Which of 10 crystals that contain boron has a density of 4.3 g/cm³, within 0.1 g/cm³? The density is calculated for one candidate at a time, with PET-MAD-S 1.6+D3(BJ) in UPET.

Known values of the mean atomic mass for the candidates are given in the following table.

\begin{tabular}{lrr}
\hline
candidate & structure & mean atomic mass (u) \\
\hline
Al2BAsN4 & Cm & 24.5 \\
BC2N & P222\_1 & 12.2 \\
CuBSe2 & I-42d & 58.1 \\
Al5BN6 & R3 & 19.1 \\
Al2B3P5 & Cm & 24.1 \\
Al4BSb5 & Imm2 & 72.8 \\
AlGa2BP4 & Cm & 37.6 \\
BSe & P-3m1 & 44.9 \\
Al2B3As4P & Cm & 41.7 \\
Al2B4SbN5 & Amm2 & 24.1 \\
\hline
\end{tabular}

For crystals that contain boron, earlier results indicate that the mean atomic mass and the density mostly rise together. Candidates were therefore chosen on this basis.

1. The calculation for the first candidate, CuBSe2, yields 5.8 g/cm³.
2. Since the value is too high, a candidate with a lower mean atomic mass is chosen. Al2BAsN4 (24.5 u) gives 4.3 g/cm³.

The target of 4.3 g/cm³ is matched within the tolerance by this crystal, and the search was closed after two runs.